The aim is to identify, among 15 crystals of three elements, a crystal with a minimum direct gap of 5.765 eV within 0.200 eV, calculating the minimum direct gap of one candidate after another with r2SCAN+D4 in the unnamed code.

The candidates are listed below together with their known mean atomic mass.

```
candidate                  mean atomic mass (u)
AlAuS2 (P6_3/mmc)                          72.0
RbAsF6 (R-3)                               34.3
BaLi2Si4 (Ima2)                            37.6
MgCdS2 (P3m1)                              50.2
In2AsP (I-42d)                             83.9
LaAlO3 (R-3c)                              42.8
Al2In3N5 (I-4m2)                           46.8
Cd2SeS (I-42d)                             84.0
RbClO3 (R3m)                               33.8
GaAlAs2 (R3m)                              61.6
GaIn3As4 (Pmm2)                            89.2
Ga3InAs4 (P-43m)                           78.0
GaIn2P3 (P3m1)                             65.4
RbCdF3 (cubic perovskite)                  51.0
AlAgS2 (P6_3/mmc)                          49.7
```

For crystals of three elements, earlier calculations indicate that where the mean atomic mass is higher, the minimum direct gap is mostly smaller. This trend steers the search.

The search opens with Ga3InAs4, for which the result is 0.640 eV. As the result is too low, the search moves to a lower mean atomic mass and takes RbClO3 (33.8 u), which comes out at 5.641 eV. The value is close enough to the target of 5.765 eV, so the search ends with this crystal.